The volume per atom of AlIn3N4 (Pm) should come to 14.342 Å³ (tolerance 0.008 Å³). The strain along [010] under uniaxial stress is varied, and each setting is calculated with PBE in Quantum ESPRESSO. Runs can be done only at -2.25, -1.5, -0.75 and 0 %.

Run 1, at 0 %, yields 14.499 Å³. Current value too high. As stretching a crystal usually gives it more volume, -0.75 % is the setting to try now. It gives 14.450 Å³.

On a linear estimate the target lies at about -2.40 %. The closest setting that can be run is -2.25 %: 14.347 Å³. Close enough to 14.342 Å³. Stopped after three runs.